For ZrTiSi2 (Pmn2_1), I searched for the strain along [001] under uniaxial stress that brings the density to 5.072 g/cm³ ± 0.004 g/cm³. All runs used PET-MAD-S 1.6 in UPET 0.3.1. In this setup, runs are possible only at -3, -2, -1 and 0 %.

At 0 %, the first result was 4.981 g/cm³.

The value so far is too low. Since stretching a crystal usually lowers its density, I moved to −1 %, which gave 5.011 g/cm³.

A straight line through the last two runs reaches the target at about −3.0 %. The nearest available setting is −3 %, which gave 5.070 g/cm³.

The result lies within the tolerance of the target, so no further runs are needed.